At which biaxial strain in the (0001) plane does the minimum direct gap of LaYAl2O6 (R32) reach 6.730 eV, within 0.010 eV? I answer this question with calculations using HSE06@PBE in GPAW. The geometries come from an earlier relaxation with PBEsol. The available data are limited to the settings -2.4, -1.2, 0, +1.2 and +2.4 %.

At -1.2 %, the starting point, the result is 6.678 eV.

Being below the target, this result calls for a second run to establish the direction. At 0 % I obtain 6.728 eV. This lies within the tolerance of the target, so I end the search here, after two runs.